# Which thickness of a film with (001) faces gives LaMnSi2 (Cmcm) the work function I want

Goal: a work function of 3.68 eV for LaMnSi2 (Cmcm), within 0.01 eV, by adjusting the thickness of a film with (001) faces. Calculations: PBEsol, the unnamed code. I have 4, 6, 8 and 10 Å to choose from when setting up runs, and nothing in between.

I began with 10 Å and got 3.70 eV. Since the starting setting was already an extreme one and the result was too high, I could only move in one direction. The next run, with 6 Å, gives 3.62 eV. The target lies between the results at 6 Å and 10 Å, so I tried 8 Å, in between. It gives 3.68 eV. The target of 3.68 eV is met within the tolerance, and the search stops.